**Which of the crystals of space group P3m1 has the wanted volume per atom**

We look for a crystal with a volume per atom of 24.84 Å³ within 0.80 Å³ among 13 crystals of space group P3m1. Each candidate gets its own r2SCAN calculation in VASP. The mean atomic mass is known beforehand for every candidate, as the table shows.

| candidate | mean atomic mass (u) |
|---|---|
| Ga3Sb2N | 78 |
| Ga4Sb3N | 82 |
| Y3AlN4 | 44 |
| Al2BN3 | 18 |
| Ga4Sb3As | 90 |
| ZnGeSb2 | 95 |
| In2PN | 69 |
| GaInN2 | 53 |
| GaAl3N4 | 26 |
| Ga3SbAs2 | 80 |
| In3SbAs2 | 103 |
| Al2GaSb3 | 81 |
| GeSn5 | 111 |

Earlier results on crystals of space group P3m1 guide the search. In that group, crystals whose mean atomic mass is higher mostly have a larger volume per atom. Ga3Sb2N comes first. Its volume per atom is 22.87 Å³. Too low, so we turn to a higher mean atomic mass and pick Ga4Sb3N (82 u). The result is 24.41 Å³. This meets the target 24.84 Å³, so this crystal is the one we look for. The search ends after two runs.